The search covers 9 crystals of space group P2_1/m that contain oxygen and seeks a band gap of 3.713 eV, within 0.100 eV, using PBE in Quantum ESPRESSO for one candidate after another. Earlier calculations give the formation energy of each candidate, as the following table lists.

| candidate | formation energy (eV/atom) |
|---|---|
| ZrGeO4 | -2.40 |
| LiV2O4 | -2.28 |
| ZrHfO4 | -3.41 |
| LaAsO3 | -2.40 |
| MgSnO2 | -1.80 |
| Y2O3 | -3.50 |
| LaYO3 | -3.43 |
| NaBiO2 | -1.24 |
| Li2TaNbGe2O10 | -2.27 |

In earlier results for crystals of space group P2_1/m that contain oxygen, the band gap is mostly smaller when the formation energy is higher. The candidates are chosen with this in mind. A calculation for LaYO3, the first candidate, gives a band gap of 4.008 eV. The value is too high, so ZrHfO4, with a higher formation energy of -3.41 eV/atom, comes next and gives 4.282 eV. Against the rule of thumb, ZrHfO4 lands further from the target. The formation energy is not all that counts. Since the value lies above the target, the search picks ZrGeO4, whose formation energy of -2.40 eV/atom is higher. It gives 3.655 eV. The crystal therefore fits the target, which ends the search.